At which biaxial strain in the (001) plane does the mean nearest-neighbour distance of Cs2GePbI6 (Fm-3m) reach 3.2325 Å, within 0.0020 Å? PBEsol calculations in the unnamed code answer this. The available settings are 0, +1, +2 and +3 %, and no others.

At +1 %, the first result is 3.2214 Å. The value so far is too low. Since stretching a crystal usually moves its atoms apart, the next setting is +2 %, which gives 3.2333 Å. That meets the target 3.2325 Å within the tolerance. Search complete after two runs. Between the runs, interpolation gives about +1.93 % for a value of exactly 3.2325 Å.